The thickness of a film with (11-20) faces is sought at which the work function of VB2 (P6/mmm) reaches 5.266 eV, within 0.008 eV. This is answered by calculations with PBE in SIESTA 5.4.2. Available settings: 4.5, 6, 7.5 and 9 Å. No other settings can be run.

The search is started at 6 Å. The result is 5.230 eV.

This result is too low. To find the direction, a second run is needed. At 4.5 Å, it gives 5.271 eV.

The result is close enough to 5.266 eV, and the search is complete.